The question is which of 12 crystals of space group P6_3/mmc that contain nitrogen has a maximum zone-centre phonon frequency without LO shift of 509.21 cm⁻¹, within 10.00 cm⁻¹. The maximum zone-centre phonon frequency without LO shift is calculated with MACE-MPA-0 in MACE, one candidate at a time.

For each candidate, the volume per atom had already been calculated. These values are as follows.

| candidate | volume per atom (Å³) |
|---|---|
| InGe2N | 18.21 |
| V2InN | 12.90 |
| LuTaN2 | 11.49 |
| CrMoN2 | 9.32 |
| MoN | 9.94 |
| MgWN2 | 10.04 |
| MnBeN2 | 7.31 |
| Hf2InN | 16.80 |
| Li3N | 8.56 |
| ZnMoN2 | 10.24 |
| Zr2CrN | 16.01 |
| Zr4AlN3 | 14.39 |

In earlier results for crystals of space group P6_3/mmc that contain nitrogen, the maximum zone-centre phonon frequency without LO shift mostly falls as the volume per atom rises, and this relation guided which candidate came next.

For MgWN2, the first crystal calculated, the maximum zone-centre phonon frequency without LO shift is 549.73 cm⁻¹. As the value is above the target, LuTaN2 is chosen next for its larger volume per atom of 11.49 Å³, and it gives 674.75 cm⁻¹. The outcome for LuTaN2 runs counter to the expected trend, so the volume per atom cannot be the sole guide. As the value is above the target, Zr2CrN is chosen next for its larger volume per atom of 16.01 Å³, and it gives 381.42 cm⁻¹. A straight line through the last two results puts the target at a volume per atom of about 14.04 Å³. Of the remaining candidates, Zr4AlN3 comes closest with 14.39 Å³, and it gives 504.01 cm⁻¹. Its result meets the target of 509.21 cm⁻¹ within the tolerance, which identifies it as the crystal sought.